### Finding the share of Cl replaced by Br at which ZrCl4 (P2/c) has a desired density

Calculations with PBE+D3(BJ) in VASP were used to locate the share of Cl replaced by Br at which the density of ZrCl4 (P2/c) came to 3.8 g/cm³, within 0.1 g/cm³. Only the settings 0, 37.5, 50, 75 and 100 % were available for the calculations.

The starting point was 37.5 %, with a result of 3.4 g/cm³.

The result fell short of the target. Since one run could not indicate the direction, a further run followed at 50 %, which gave 3.5 g/cm³.

The last step went in the right direction but not far enough, so the next run was made further on, at 75 %. It gave 3.9 g/cm³.

The target of 3.8 g/cm³ was thus met within the tolerance, and no further runs were made.